Among 13 crystals of space group Pmm2, which one has a bulk modulus close to 327.79 GPa? We accept anything within 7.00 GPa. Each run is a PET-OMat-S calculation in UPET.

The table below lists the volume per atom for each candidate. These values come from earlier calculations.

| candidate | volume per atom (Å³) |
|---|---|
| Fe2CoPt | 12.7 |
| GaBAsP | 17.2 |
| Al8Co3Cu3Rh2 | 12.7 |
| Nb3MoN4 | 10.9 |
| Mn2Co2Ni3Pd | 11.9 |
| AlCu4Ag3 | 14.4 |
| Ni3Pd3Sn2 | 14.8 |
| Ni2PtSi2Ge | 13.3 |
| Ag2AuIr | 16.8 |
| MgHgTeSe | 32.1 |
| CoIrW5Mo | 15.4 |
| PdIrSi2 | 14.1 |
| MnNi4PdPt2 | 13.0 |

Among crystals of space group Pmm2, earlier results link the two properties. A larger volume per atom mostly comes with a lower bulk modulus. That guides the next choice. The search begins with MgHgTeSe. Its bulk modulus is 37.94 GPa. The result is too low, so the next volume per atom should be smaller. Nb3MoN4 has 10.9 Å³. It gives 328.63 GPa. That is close enough to the target. This crystal is the one, and it took two runs to find.